We ask at which thickness of a film with (110) faces the surface energy of ZrPtSi (half-Heusler) reaches 1.993 J/m², within 0.005 J/m², and answer this with calculations using PET-OMAD-S in UPET 0.3.1. Runs are available at 4.3, 6.5, 8.7 and 10.8 Å and at no other settings.

At 10.8 Å, the first calculation yields 2.083 J/m². With the first run at the edge of the range and its value too high, every remaining candidate lies on one side. The search turns to 6.5 Å and obtains 2.062 J/m². A further step in the same direction, to 4.3 Å, follows and gives 1.993 J/m². This meets the target of 1.993 J/m² within the tolerance, so no further runs are needed.